What share of S replaced by Se puts the band gap of Sb2S3 (single layer) at 1.00 eV? Within 0.01 eV is good enough. We try settings one by one with PBEsol in GPAW. We can't pick any setting we like. We can run at 0, 16.7, 50, 83.3 and 100 %, and only there.

First run: 100 %. Result: 0.88 eV.
Too low at the extreme setting. So we can drop that end and look only the other way. 83.3 % is next. The result is 1.00 eV.
That is close enough to 1.00 eV. The search is done after two runs.